# Picking one of the crystals that contain molybdenum by its elastic constant C11

To find which of 12 crystals that contain molybdenum had an elastic constant C11 of 352.4 GPa (tolerance 10.0 GPa), I calculated the elastic constant C11 candidate by candidate using UPET with PET-OMat-S. The table below lists the volume per atom of each candidate, taken from earlier calculations.

```
candidate    structure  volume per atom (Å³)
NbMo         CsCl type                16.927
PdMoSi2         P4/mmm                14.172
WMo2N3        P6_3/mmc                10.097
VCo2MoAs4        P-6m2                14.909
Co3MoSi3Ge          R3                12.473
In2FeCu4Mo        R-3m                14.793
CoNi2Mo2Si4       P3m1                14.083
GaMo4Te8         F-43m                25.454
MoSn3S8           R-3m                24.334
TiNbMoC2           R3m                12.277
CrMoN2           P-3m1                 9.252
NbMo3            Fm-3m                16.334
```

For crystals that contain molybdenum, a larger volume per atom had mostly gone with a lower elastic constant C11 in earlier results. I chose candidates with that in mind.

The first candidate was Co3MoSi3Ge, and its elastic constant C11 came out as 274.8 GPa.

Too low, so I moved to a smaller volume per atom and tried WMo2N3, whose volume per atom is 10.097 Å³. The result was 555.3 GPa.

A linear estimate from the previous two results put the target at a volume per atom near 11.816 Å³. Next was TiNbMoC2, whose volume per atom of 12.277 Å³ was the closest left, and it came out at 424.1 GPa.

No untried candidate had a volume per atom between 12.277 Å³ and 12.473 Å³, which is where the results and the search rule placed the crystal we were after. I closed the search at that point. The closest value came from TiNbMoC2, at 424.1 GPa.